**Search over the biaxial strain in the (010) plane for a target volume per atom of Hf2VS6 (C2/m)**

For Hf2VS6 (C2/m), the biaxial strain in the (010) plane was varied to bring the volume per atom to 20.706 Å³, within 0.060 Å³. Each run was a PBE+D3(BJ) calculation in VASP. Runs were possible only at the settings 0, +1.2, +2.4 and +3.6 %, so the calculations were limited to these values.

A first run was made at 0 %. It gave 19.860 Å³. At this point the value was too low. From physics, stretching a crystal usually gives it more volume. Following this, +2.4 % was run next and gave 20.712 Å³. At +2.4 % the value was 20.712 Å³, which met the target. The search took two runs. From an interpolation between the runs, exactly 20.706 Å³ would be reached at about +2.38 %.